This search concerns LiNbO3 (R-3c): which biaxial strain in the (0001) plane gives a minimum direct gap of 2.775 eV, within 0.010 eV? Each run is an LDA calculation in VASP. The settings available for the runs are -3, -1.5, 0, +1.5 and +3 %, and no others.

First setting: 0 %. Result: 2.673 eV. Since the value is too low and one run cannot tell the direction, we also run at +1.5 %. The result is 2.616 eV. The linear estimate from the last two runs puts the target near -2.7 %. We run at -3 %, the closest setting available, and get 2.776 eV. The result matches the target within the tolerance, so we stop here.